This section determines the pressure at which the maximum zone-centre phonon frequency without LO shift of Si3N4 (I-43d) reaches 971 cm⁻¹, within 4 cm⁻¹. The answer is obtained from PBE calculations in Quantum ESPRESSO 7.5. The available runs are restricted to the settings 0, 5, 10, 15 and 20 GPa.

The first run, at 0 GPa, gives 907 cm⁻¹.

Because the initial run was made at the extreme setting and its value was too low, the search could continue in one direction only. At 5 GPa the value is 929 cm⁻¹.

Drawing a straight line through the two most recent results gives about 14.5 GPa for the target. The run at 15 GPa, the nearest available setting, gives 970 cm⁻¹.

The result agrees with the target of 971 cm⁻¹ within the tolerance, so no further run is needed.